The aim is to find the pressure at which In2Ag4SnSb (Pmm2) has a mean nearest-neighbour distance of 2.912 Å to within 0.002 Å, using PBE+D3 in CP2K 2026.2. The settings open to us are limited to 0, 1.5, 3, 4.5 and 6 GPa.

Starting at 0 GPa, we obtain 2.924 Å. Pressure usually brings the atoms closer together, as is well established. With the value too high, the search moves to 1.5 GPa and obtains 2.912 Å. That is within the tolerance of the target, so the search stops here.